For Y2TeSe2 (I-4m2), the pressure is varied until the band gap comes within 0.01 eV of 0.43 eV, with each setting calculated in VASP 6.6.1 at the PBEsol level. Calculations can be performed only at 0, 2, 4 and 6 GPa.

At 2 GPa, a value of 0.34 eV is obtained in the first run.
The result is too low, and one run does not show which way the setting should be changed. A second run is therefore made at 0 GPa, giving 0.43 eV.
This result is accepted as within the tolerance, and the search is concluded.